## Finding a crystal with a specified maximum atomic spin moment among films that contain vanadium

A maximum atomic spin moment of 1.157 μB, with a tolerance of 0.040 μB, is to be found among 12 films that contain vanadium. Each candidate is calculated separately with r2SCAN in VASP 6.6.1. The structures used were not relaxed with the present method but had been relaxed earlier with PBE. From earlier calculations, density of states near the Fermi level is available for every candidate and is given in the table below.

\begin{tabular}{lrrr}
\hline
candidate & crystal structure & film & DOS within 0.2 eV of the Fermi level (states/eV per atom) \\
\hline
VAl3(100) & I4/mmm & 7.5 Å & 0.49 \\
V3GaCo3Si2(110) & – & 12 Å, Ga at the surface & 0.36 \\
VNi2(010) & Immm & 3.6 Å & 1.04 \\
TiVO4(010) & Cmmm & 13.2 Å & 0.30 \\
V4GaS8(001) & F-43m & 14.6 Å & 0.23 \\
VO2(001) & rutile & 7.1 Å & 0.34 \\
VPt3(111) & Cu3Au type & 4.5 Å & 1.14 \\
VSi2(0001) & P6\_422 & 8.5 Å & 0.37 \\
Sr2VO4(001) & I4/mmm & 19.2 Å & 0.33 \\
TiV3Co3Si2(110) & – & 12 Å, Ti at the surface & 0.35 \\
VNi2S2(10-11) & – & 8 Å, V at the surface & 0.58 \\
ZrVW2Si4(010) & – & 10 Å, V at the surface & 0.50 \\
\hline
\end{tabular}

Earlier results for films that contain vanadium indicate that those with a higher density of states near the Fermi level mostly have a larger maximum atomic spin moment, and the choice was guided by this.

1. ZrVW2Si4(010) was calculated first and gives 2.400 μB.
2. This is too high, so a crystal with a lower density of states near the Fermi level is taken next: TiVO4(010), with a density of states near the Fermi level of 0.30 states/eV per atom. It gives 1.152 μB.

This crystal is thus the one that was sought, found after two runs.